## Biaxial strain in the (001) plane as a control on the density of NiBi2 (C2/m)

Which biaxial strain in the (001) plane gives NiBi2 (C2/m) a density of 10.91 g/cm³, within 0.01 g/cm³? We answer this with PBE calculations in VASP. Runs are available at -2.4, -1.6, -0.8 and 0 % and at no other setting, so the answer must be one of these.

A first calculation at 0 % gives 10.81 g/cm³.

The last value is too low, and stretching a crystal usually lowers its density. So we step to -1.6 %, where the calculation returns 11.01 g/cm³.

If we draw a straight line through the last two results, it hits the target near -0.80 %. At -0.8 %, the nearest setting, we obtain 10.91 g/cm³.

The result matches 10.91 g/cm³ within the tolerance, which ends the search.